Finding the strain along [110] under uniaxial stress that gives BaHfZn2 (P4/mmm) a wanted uniaxial stress

The task: find the strain along [110] under uniaxial stress at which BaHfZn2 (P4/mmm) has a uniaxial stress of −0.84 GPa, to within 0.20 GPa. Each run is a PBEsol calculation in VASP. Only the settings -2, -1, +1 and +2 % are available for runs.

At −2 %, the first result is −1.77 GPa. Because more stretching needs more tensile stress, a value that is too low points to +1 %. That run gives 0.86 GPa. Draw a straight line through the last two results: it hits the target near −0.9 %. The nearest setting we can use is −1 %, and it gives −0.89 GPa. This meets the target within the tolerance, and the search ends.